Among 12 crystals that contain sodium, the task is to find one with a shear modulus of 6.87 GPa, within 1.00 GPa. Candidates were run with PBEsol in the unnamed plane-wave code, one by one. For reference, here is the formation energy of every candidate, taken from previous calculations.

```
candidate	structure	formation energy (eV/atom)
NaLiAl2O4	C222_1	-2.65
NaAuO	Cmme	-0.72
NaLiAl2S4	C222_1	-1.22
NaMoSO	R3m	-1.18
NaLiAg2Cl4	Pmm2	-1.13
Na4Zn3HgAs4	I-42m	-0.34
NaY2CuS4	Cmcm	-1.68
NaIn	Fd-3m	-0.16
K2Na3F5	I4/mmm	-2.66
Na2BeSnS4	I-4	-0.90
NaIn2	P6_3/mmc	-0.13
KNaNb2O6	R3m	-2.57
```

For crystals that contain sodium, previous calculations suggest a simple rule: where the formation energy is higher, the shear modulus is mostly lower. The next candidate is picked accordingly.

The search begins with NaLiAl2S4, which gives 12.28 GPa.

The result lies above the target. We therefore moved to a higher formation energy and tried Na2BeSnS4 (-0.90 eV/atom), which gives 12.32 GPa.

Contrary to the rule of thumb, Na2BeSnS4 took the value further from the target. The formation energy is evidently not the only factor, so the search carries on. Since the value is too high, the next candidate should have a higher formation energy. That is NaAuO, at -0.72 eV/atom, and it yields 6.58 GPa.

This crystal is the one we were looking for, so the search stops here.